The task is to find the pressure at which AlRu (CsCl type) has a mean nearest-neighbour distance of 2.53 Å, to within 0.01 Å. The calculations use PBEsol in VASP 6.6.1. The runs were limited to 0, 3, 6 and 12 GPa, and any answer has to be chosen from among these settings.

A first calculation at 0 GPa yields 2.58 Å. Because pressure usually brings the atoms closer together, a result that is too high tells us which side to search on. The next run uses 6 GPa and gives 2.56 Å. A straight line through the last two runs reaches the target at about 15.0 GPa. The nearest available setting is 12 GPa, which gives 2.54 Å. That result is close enough to the target of 2.53 Å, and no further runs are needed.